**Screening crystals that contain silicon for a target effective hole mass**

Among 14 crystals that contain silicon, the aim is an effective hole mass of 0.93 mₑ (tolerance 0.10 mₑ). Candidates are calculated one by one using r2SCAN in GPAW.

Previous calculations provide the following values of minimum direct gap for the candidates:

```
candidate    structure  minimum direct gap (eV)
SiGe3O8             C2                    4.545
Si8Ge7C             C2                    0.655
Hf3Si5C8           P-4                    0.809
Si3GeO8             C2                    5.628
Zr2Si2SO7           Cm                    3.599
Si3Ge5Sn2         Imm2                    0.612
Si5GeSn2          Cmm2                    0.398
SiGeO4         P-42_1m                    3.874
Cu2SiSe3            Cc                    0.681
HfSiO4           P-3m1                    4.384
SiC        zinc blende                    5.075
Si2GeCO8            C2                    5.399
HfSi3O8           P3m1                    5.083
CuSiAsS            R3m                    0.613
```

The choice of the next candidate follows a trend seen in earlier results for crystals that contain silicon: a larger minimum direct gap mostly accompanies a larger effective hole mass.

1. For Zr2Si2SO7, the first candidate, the effective hole mass comes out as 1.58 mₑ.
2. This is too high, so a crystal with a smaller minimum direct gap follows: Hf3Si5C8, with 0.809 eV. It gives 0.89 mₑ.

No further candidates need to be examined, since this crystal meets the tolerance.